Among 10 crystals of space group P-31m, one with a formation energy of -0.21 eV/atom, within 0.04 eV/atom, is wanted. The calculations are done with r2SCAN+D3(BJ) in VASP, candidate by candidate. The mean nearest-neighbour distance of each candidate is known from earlier calculations and is listed below.

```
candidate  mean nearest-neighbour distance (Å)
AlSnTe3                                   2.77
TiSn2S6                                   2.49
HfPt2S6                                   2.42
ZrPt2S6                                   2.42
ScSiTe3                                   2.56
AlPbTe3                                   2.83
GeSn2Se6                                  2.61
Ti2SnS6                                   2.45
Zr2PtS6                                   2.46
SiBiTe3                                   2.61
```

Among crystals of space group P-31m, earlier results suggest that the formation energy is mostly higher when the mean nearest-neighbour distance is larger. The search makes use of this trend. First, we calculate ZrPt2S6. The result is -0.86 eV/atom. The value falls short of the target, so we go to a larger mean nearest-neighbour distance. For GeSn2Se6 (mean nearest-neighbour distance 2.61 Å), the result is -0.34 eV/atom. The value lies below the target. We therefore choose a crystal with a larger mean nearest-neighbour distance, namely AlSnTe3 (2.77 Å), which gives -0.27 eV/atom. That is too low. Moving to a larger mean nearest-neighbour distance, we take AlPbTe3, whose mean nearest-neighbour distance is 2.83 Å. Its result is -0.19 eV/atom. The search ends here, as this crystal matches what we were looking for.